The aim is to find which of 11 crystals that contain germanium has a formation energy of -0.542 eV/atom, to within 0.100 eV/atom. The formation energy is calculated for one candidate at a time with PBEsol in VASP 6.6.1. Earlier calculations give the following mean nearest-neighbour distance for the candidates:

```
candidate	structure	mean nearest-neighbour distance (Å)
Mn2Cu2GeSb	Pmm2	2.525
HfSiGe2O8	P3m1	1.696
FeAg2GeTe4	I-42m	2.713
GeP2Te4	I-4m2	2.770
Ti2GeSnO6	P4/mmm	2.086
ZrGeO4	P-4m2	1.951
La6ZnGeC2	P4/mmm	2.752
CaCo2Ge2	I4/mmm	2.459
V3GeS8	Immm	2.275
Ge3N4	P31c	1.834
CaSi2Ge2	P-3m1	2.580
```

Among crystals that contain germanium, a larger mean nearest-neighbour distance has mostly gone with a higher formation energy in earlier results. The search uses this to pick the next candidate.

The first candidate is GeP2Te4, with a formation energy of 0.160 eV/atom.

Since this lies above the target, the next candidate is Mn2Cu2GeSb, with a smaller mean nearest-neighbour distance of 2.525 Å. It gives 0.094 eV/atom.

As the result is too high, the search moves to a smaller mean nearest-neighbour distance, choosing V3GeS8 (2.275 Å). This gives -0.623 eV/atom.

This crystal is therefore the one that was looked for, and no further candidates need checking.